## Finding a wanted density of states near the Fermi level among films with (100) faces that contain tungsten

Target: a density of states near the Fermi level of 1.22 states/eV per atom, within 0.03 states/eV per atom, among 14 films with (100) faces that contain tungsten. Candidates are computed in turn with PBE in VASP 6.6.1. Earlier calculations give the mean nearest-neighbour distance of each candidate:

| candidate | crystal structure | film | mean nearest-neighbour distance (Å) |
|---|---|---|---|
| TiWO4(100) | Cmmm | 6.7 Å | 1.89 |
| Nb3W3Se2O10(100) | – | 11 Å, Se at the surface | 2.07 |
| Ta2WMo3(100) | – | 10 Å, W at the surface | 2.67 |
| AlWBi(100) | I4mm | 5.3 Å | 2.65 |
| Pt3W(100) | I4/mmm | 7.8 Å | 2.65 |
| NbWSi4(100) | C2/m | 16.1 Å | 2.60 |
| TaW(100) | Cmmm | 9.7 Å | 2.72 |
| WSiGe(100) | I4mm | 4.9 Å | 2.53 |
| WMo(100) | Cmmm | 9.5 Å | 2.66 |
| WMoSi2As2(100) | – | 8 Å, As at the surface | 2.63 |
| Co2ReWP2(100) | Pmn2_1 | 3.8 Å | 2.28 |
| NbW3C4(100) | Imm2 | 4.4 Å | 2.09 |
| Ta3V2W5(100) | – | 8 Å, V at the surface | 2.68 |
| WSi2(100) | I4/mmm | 9.7 Å | 2.57 |

Earlier results for films with (100) faces that contain tungsten show that a larger mean nearest-neighbour distance mostly goes with a higher density of states near the Fermi level, which guides the choice. Starting with WSiGe(100), the calculated density of states near the Fermi level is 0.48 states/eV per atom. The result is too low. Next comes TaW(100), whose mean nearest-neighbour distance is larger (2.72 Å). It gives 1.24 states/eV per atom. This crystal is the one the search was looking for.